Using PBEsol in VASP, we look for the biaxial strain in the (001) plane that brings the in-plane stress of In8As5P3 (Pm) to 2.31 GPa, within 0.20 GPa. We're limited here, because the only settings available for a run are -2, -1, +1 and +2 %.

The first run is at -1 %, and it comes out at -1.25 GPa. What we have so far is too low. Physics helps here: more stretching needs more tensile stress. Following that, the next setting is +2 %, and it gives 2.22 GPa. That is close enough, and with two runs made the search is finished.